# Crystals of space group P4/mmm screened for a given mean nearest-neighbour distance

The question was which of 11 crystals of space group P4/mmm would give a mean nearest-neighbour distance of 2.8543 Å, with a tolerance of 0.0400 Å. Candidates were calculated one after the other with LDA in CP2K 2026.2. Before the search, the mean atomic mass of every candidate was already known. The values are listed here.

| candidate | mean atomic mass (u) |
|---|---|
| TiAl3 | 32.2 |
| Al2SbP | 51.7 |
| SeS | 55.5 |
| MgPbBi2 | 162.4 |
| MgPb3O4 | 88.7 |
| LaSn2Pb | 145.9 |
| ZrCrN2 | 42.8 |
| Ga2PN | 46.1 |
| Cd2TeS | 96.1 |
| CoNiSi2 | 43.4 |
| HgSnF6 | 54.2 |

The choice of the next candidate followed earlier results for crystals of space group P4/mmm, in which a higher mean atomic mass was mostly accompanied by a larger mean nearest-neighbour distance.

First, MgPbBi2 was calculated, giving a mean nearest-neighbour distance of 3.2611 Å.

With the result too high, we chose LaSn2Pb, whose mean atomic mass of 145.9 u was lower. Its calculation gave 3.3594 Å.

With LaSn2Pb, the result moved away from the target although the rule of thumb suggested otherwise, so the mean atomic mass was not the only factor at work. The search continued. With the result too high, we chose Cd2TeS, whose mean atomic mass of 96.1 u was lower. Its calculation gave 2.8538 Å.

With this result close enough to 2.8543 Å, the search among the crystals was complete.